This problem asks for the biaxial strain in the (010) plane that brings the mean nearest-neighbour distance of ZnSnS2 (Pm) to 2.373 Å, within 0.001 Å. Each run is a rev-vdW-DF2 calculation in VASP 6.6.1. The settings for which runs can be made are limited to -4.5, -3, -1.5 and 0 %. Values between or beyond these cannot be calculated.

The search begins at 0 %, where the result is 2.382 Å.
With the value too high, the choice of the next setting follows from physics: stretching a crystal usually moves its atoms apart. The run at -3 % gives 2.373 Å.
The target is thus met within the tolerance, and the search concludes after two runs.